Screening crystals of space group Amm2 for a chosen volume per atom

Among 8 crystals of space group Amm2, we seek one whose volume per atom is 15.5 Å³, to within 0.7 Å³. Each candidate is calculated in turn with rev-vdW-DF2, using CP2K. The known values of the mean atomic mass for the candidates are given in the following table.

```
candidate,mean atomic mass (u)
HgSbI2N,118
Li5PS4Cl2,22
CeZr3O8,45
Ti3Nb2VN6,39
ZrHf3N2,109
Zr2Ru3MoSi3,74
Ta2NbCN2,82
Pb2SeS,131
```

Earlier results for crystals of space group Amm2 show that those with a higher mean atomic mass mostly have a larger volume per atom as well. This guides the choice of the next candidate.

For Ti3Nb2VN6, the first candidate, the volume per atom is found to be 9.7 Å³. This is too low, so a crystal with a higher mean atomic mass is taken next: Zr2Ru3MoSi3, with a mean atomic mass of 74 u. It gives 15.3 Å³. This meets the requirement, and the search is complete after two runs.